Calculations with PBEsol+D3(BJ) in GPAW are used to find, among 9 crystals that contain sulfur, one whose minimum direct gap is 3.264 eV within 0.080 eV. Candidates are taken one at a time. All crystal structures were relaxed beforehand with PBEsol.

The search is guided by the mean atomic mass, known for all candidates and given below.

| candidate | structure | mean atomic mass (u) |
|---|---|---|
| NaHS | Pmc2_1 | 18.7 |
| GeS2 | I-42d | 45.6 |
| AlGaIn2S6 | P-6m2 | 51.9 |
| KHS | Pmc2_1 | 24.1 |
| Zn10TeSe8S | Cm | 72.3 |
| KLiZnS2 | I-4m2 | 35.1 |
| CsS3Cl | R3m | 52.9 |
| NaLiS2 | P6_3/mmc | 23.5 |
| LiHS | Pmc2_1 | 13.3 |

Previous work on crystals that contain sulfur shows that a higher mean atomic mass usually goes with a smaller minimum direct gap. Within crystals that contain sulfur, this serves as a guide when choosing which candidate to calculate. The first candidate is KHS, with a minimum direct gap of 3.026 eV. Since the result falls short of the target, NaHS is chosen next for its lower mean atomic mass of 18.7 u. Its value is 3.021 eV. This goes against the rule of thumb: NaHS lies further from the target, showing that mean atomic mass is not the whole story. The search goes on. Since the result falls short of the target, LiHS is chosen next for its lower mean atomic mass of 13.3 u. Its value is 3.272 eV. The crystal sought has therefore been found, after three runs.